This search finds the pressure for which Ge2CO6 (C222) reaches a lattice parameter a of 5.0021 Å, with a tolerance of 0.0200 Å. Runs use AM05 in VASP. Permitted settings for the runs are 0, 2.5, 5 and 7.5 GPa. Intermediate values are not available.

Run 1 is at 0 GPa: 5.0822 Å. Pressure usually shortens the lattice parameters. As the value is too high, 5 GPa is the next setting to try. It gives 4.9004 Å.

From a straight line through the last two points, the target lies near 2.2 GPa. At 2.5 GPa, the nearest setting, the result is 4.9989 Å. The target is met within the tolerance, which ends the search.